Ionisation energy across films with (110) faces: searching for a target value

Out of 9 films with (110) faces, the goal is one with an ionisation energy of 5.3 eV, within 0.1 eV. Candidates are calculated one after another with HSE06@PBE in GPAW 26.7.0. Before these calculations, the structures had been relaxed with a different method, PBEsol.

For each candidate, the band gap is known from earlier work. The table lists them.

| candidate | crystal structure | film | band gap (eV) |
|---|---|---|---|
| GaP(110) | zinc blende | 13.5 Å | 1.60 |
| MgO(110) | rock salt | 6.0 Å | 3.60 |
| HfO2(110) | I4_1/amd | 5.6 Å | 5.51 |
| GaAs(110) | zinc blende | 16.0 Å | 1.48 |
| ZrSiO4(110) | F-43m | 5.8 Å | 3.05 |
| LiInSe2(110) | I-42d | 4.2 Å | 3.12 |
| AlSb(110) | – | 9 Å, Sb at the surface | 1.25 |
| Ge2N2O(110) | Cmc2_1 | 4.9 Å | 3.24 |
| Rb2Se3(110) | Cmc2_1 | 18.7 Å | 1.60 |

What helps in picking candidates is that, for films with (110) faces, earlier results mostly pair a larger band gap with a higher ionisation energy. I started with ZrSiO4(110), which gives 6.7 eV. That is too high, so the next candidate should have a smaller band gap: GaAs(110), with 1.48 eV. It gives 5.2 eV. So this crystal is the one, found after two runs.